We look for the biaxial strain in the (0001) plane that brings the band gap of Cs2O (R-3m) to 0.85 eV, to within 0.01 eV, with r2SCAN calculations run in GPAW 26.7.0. Geometries come from an earlier relaxation with PBE. Only -3, -2, -1 and 0 % are available as settings for the runs.

Starting point: 0 %, giving 0.79 eV. With the starting setting at one end of the range giving too low a value, all remaining candidates lie on one side. Running -1 % gives 0.82 eV. A straight line through the last two results points to roughly -2.0 %. We take -2 %, the nearest setting available, and get 0.86 eV. That meets the target 0.85 eV within the tolerance. Search complete after three runs.